Ga2Cu2Se3S (C2): pressure for a specified lattice parameter c

For Ga2Cu2Se3S (C2), the pressure giving a lattice parameter c of 5.43 Å, within 0.01 Å, is located through r2SCAN calculations in the unnamed plane-wave code. Permitted settings for the runs are 0, 1, 2, 3 and 4 GPa. Intermediate values are not available.

Starting at 1 GPa gives 5.50 Å. Pressure usually shortens the lattice parameters. As the value is too high, 2 GPa is the next setting to try. It gives 5.48 Å. From a straight line through the last two points, the target lies near 4.5 GPa. At 4 GPa, the nearest setting, the result is 5.43 Å. That meets the target within the tolerance. The search stops here after three runs.

Below, the runs appear in the order in which they were made, with their results.

| pressure (GPa) | c (Å) |
|---|---|
| 1 | 5.50 |
| 2 | 5.48 |
| 4 | 5.43 |